Effect of share of N replaced by As on the density of InN (zinc blende)

The aim is to find the share of N replaced by As at which the density of InN (zinc blende) reaches 5.97 g/cm³, within 0.07 g/cm³. This is determined by calculations with PBEsol in GPAW 26.7.0. No settings other than 0, 25, 50, 75 and 100 % are accessible to calculation.

A first calculation at 25 % gives a value of 6.60 g/cm³.

The value lies above the target. To establish the direction, a second run is made at 75 %, with the result 5.94 g/cm³. As this is within the tolerance of the target value, no further runs were made. The search required two runs.